# The mean nearest-neighbour distance of crystals that contain tantalum: a search for a given value

Among 11 crystals that contain tantalum, a crystal with a mean nearest-neighbour distance of 2.572 Å, within 0.020 Å, was sought. Candidates were calculated one after another with r2SCAN in VASP. For all candidates, the mean atomic mass had already been established. It is listed below.

| candidate | mean atomic mass (u) |
|---|---|
| ZrTaN (P4/nmm) | 95.4 |
| Ta3Te5Se (Cm) | 140.0 |
| TaNb2Al7Co2 (Cm) | 56.1 |
| Ta2Nb4AsP5 (Imm2) | 80.3 |
| Sc3TaO7 (C222_1) | 38.9 |
| TaNb2C3 (I4/mmm) | 67.1 |
| TaNbW2As8 (Cm) | 103.4 |
| Ta2VMoC4 (C2/m) | 69.6 |
| Ta2Nb3C5 (Immm) | 70.1 |
| TiTaC2 (P-6m2) | 63.2 |
| TaNbVC2 (R3m) | 69.8 |

Previous results for crystals that contain tantalum indicated that the mean atomic mass and the mean nearest-neighbour distance mostly rose together, with a higher mean atomic mass usually meaning a larger mean nearest-neighbour distance. This informed the selection.

1. The first candidate was Sc3TaO7, whose mean nearest-neighbour distance came out as 2.022 Å.
2. This was too low, so a crystal with a higher mean atomic mass was tried next: TaNbW2As8, with a mean atomic mass of 103.4 u. It gave 2.579 Å.

It was thus the crystal the search had aimed at, and no further candidates were examined.